Which of 8 films with (11-20) faces has an ionisation energy of 7.586 eV, within 0.100 eV? The ionisation energy is calculated for one candidate at a time with HSE06@PBE in GPAW 26.7.0. The calculations start from structures relaxed with another method, PBE.

Earlier calculations give the band gap of every candidate. These values are collected in the following table.

\begin{tabular}{lrrr}
\hline
candidate & crystal structure & film & band gap (eV) \\
\hline
AlGa2As3(11-20) & P3m1 & 4.1 Å & 2.394 \\
KNaCl2(11-20) & R-3m & 8.5 Å & 5.649 \\
Cs2O(11-20) & R-3m & 10.6 Å & 1.809 \\
LiNbS2(11-20) & P6\_3/mmc & 8.4 Å & 0.510 \\
KYF4(11-20) & – & 8 Å, K at the surface & 8.447 \\
KBrO3(11-20) & R3m & 9.1 Å & 5.775 \\
Zn3Se2S(11-20) & P3m1 & 8.0 Å & 2.992 \\
Zn2SeS(11-20) & R3m & 5.9 Å & 3.152 \\
\hline
\end{tabular}

In earlier results for films with (11-20) faces, the band gap and the ionisation energy mostly rise together, so a larger band gap points to a higher ionisation energy. This rule informs the choice. The search starts with AlGa2As3(11-20). The result is 5.762 eV. Too low a result points to a crystal with a larger band gap. The choice is KNaCl2(11-20), with 5.649 eV. It yields 7.113 eV. Since the value is too low, the next candidate should have a larger band gap. For KBrO3(11-20) (5.775 eV), the result is 7.620 eV. This lies within the tolerance. This crystal is the one that was sought.